For AlN (wurtzite), the biaxial strain in the (11-20) plane is sought at which the volume per atom equals 10.386 Å³ within a tolerance of 0.020 Å³. The calculations use r2SCAN in VASP. At settings other than -2.25, -1.5, -0.75 and 0 %, no runs could be done.

A first run is made at -1.5 %. It gives 10.174 Å³.

The current result is too low, and stretching a crystal usually gives it more volume. This fixes the side on which the next setting is chosen. At 0 % the calculation gives 10.384 Å³. The result therefore agrees with the target of 10.386 Å³ within the tolerance, and no further run is needed.